**Biaxial strain in the (100) plane needed for a target volume per atom in SiGe7 (Pmm2)**

Target: a volume per atom of 21.613 Å³ for SiGe7 (Pmm2), within 0.100 Å³. Setting varied: biaxial strain in the (100) plane. Method: PBEsol in GPAW. Values are available at -3, -1.5, 0, +1.5 and +3 %. Other settings have no entries.

The first run, at 0 %, gives 22.570 Å³. Because stretching a crystal usually gives it more volume, a value that is too high calls for a move to -1.5 %. The run with -1.5 % gives 22.068 Å³.

The last two runs give a linear estimate of about -2.9 %. The next run is at -3 %, the nearest available setting. It gives 21.620 Å³. That is within the tolerance. In total the search took three runs.

Each run described above appears in the table below, in order.

```json
[
  {"strain (%)": 0, "volume per atom (Å³)": 22.570},
  {"strain (%)": -1.5, "volume per atom (Å³)": 22.068},
  {"strain (%)": -3, "volume per atom (Å³)": 21.620}
]
```